Which of 9 crystals of four elements has an effective electron mass of 0.20 mₑ, within 0.02 mₑ? We calculate the effective electron mass one candidate at a time with LDA in GPAW. We took structures that had already been relaxed with PBE.

Earlier calculations give the minimum direct gap of each candidate, listed below.

| candidate | minimum direct gap (eV) |
|---|---|
| LiMgAlF6 (P-31c) | 7.26 |
| MgZn2CdO4 (Amm2) | 0.64 |
| Sc2Ga3InN6 (Amm2) | 0.73 |
| LuScBi2O6 (P3m1) | 1.62 |
| AlGaCu2Te4 (I-4) | 0.39 |
| ZnPb3Se3S (R3m) | 1.33 |
| Li2GeTeO6 (R3) | 1.76 |
| Li2TaNbO6 (P4/m) | 2.30 |
| BaSrHf2O6 (Fm-3m) | 3.48 |

Past results for crystals of four elements point the way: a larger minimum direct gap has mostly come with a larger effective electron mass, and the choice follows from that.

To start, we calculate AlGaCu2Te4 and get 0.05 mₑ.

That is too low, so a crystal with a larger minimum direct gap is next: Li2TaNbO6, whose minimum direct gap is 2.30 eV. It gives 0.44 mₑ.

A straight line through the last two results puts the target at a minimum direct gap of about 1.12 eV. Of the candidates left, ZnPb3Se3S comes nearest (1.33 eV), and it gives 0.29 mₑ.

Drawing a straight line through the last two points, the target should sit at a minimum direct gap near 0.75 eV. The closest remaining candidate is Sc2Ga3InN6 at 0.73 eV, which gives 0.13 mₑ.

The search stops here without a match. Going by the results so far and the rule that guided the search, the crystal we are after should have a minimum direct gap between 0.73 eV and 1.33 eV, but none of the candidates not yet tried falls in that range. The closest result came from Sc2Ga3InN6, at 0.13 mₑ. This took four runs in total.